At which biaxial strain in the (001) plane does the volume per atom of Hf2Ti3N5 (Immm) come to 10.293 Å³, within 0.020 Å³? We answer this with PBEsol calculations in VASP. Runs are available at -1.6, -0.8, 0, +0.8 and +1.6 % and at no other setting.

A first calculation at 0 % gives 10.196 Å³. With the value too low, the study turns to the side that the physics favours, because stretching a crystal usually gives it more volume. It runs +0.8 % and obtains 10.306 Å³. This is within the tolerance, so the search ends.